Among 8 crystals that contain indium, I searched for one with a bulk modulus within 2 GPa of 40 GPa, calculating the candidates one at a time with PET-OMAD-S in UPET 0.3.1. Values of the formation energy from earlier calculations are available for all candidates. They are listed here.

| candidate | structure | formation energy (eV/atom) |
|---|---|---|
| In4SbAsP2 | Cm | -0.147 |
| Ga4In2Sb3AsP2 | P1 | -0.188 |
| AlGa2In3Sb6 | C222 | -0.087 |
| In5Sb3As2 | I-4m2 | -0.109 |
| GaIn5Bi6 | P-4m2 | -0.001 |
| In5P3N2 | Imm2 | -0.028 |
| In2AsP | Ima2 | -0.195 |
| ScAl2InN4 | P4mm | -1.037 |

For crystals that contain indium, earlier results indicate that a higher formation energy mostly goes with a smaller value of bulk modulus, and I chose the candidates with this in mind.

My first calculation was for ScAl2InN4. The result is 205 GPa. Since the result is too high, the next candidate has a higher formation energy. I chose In5P3N2 (-0.028 eV/atom), which gives 81 GPa. That is too high, so I turned next to a crystal with a higher formation energy: GaIn5Bi6, whose formation energy is -0.001 eV/atom. It gives 41 GPa. This is the crystal sought, with a value that matches 40 GPa within the tolerance.